Using PBE+D3(BJ) in SIESTA, we searched for the thickness of a film with (0001) faces giving a band gap of 0.73 eV for Li3Bi (P6_3/mmc), to within 0.02 eV. The geometries used here came from an earlier relaxation with PBE. Runs were possible only at 4.3, 8.5, 12.8 and 17 Å.

The search began at 17 Å, with a result of 0.63 eV. Because the first run, at an extreme setting, already gave a value that was too low, the search could only move in one direction. 12.8 Å came next and gave 0.74 eV. The value was within the tolerance, which ended the search.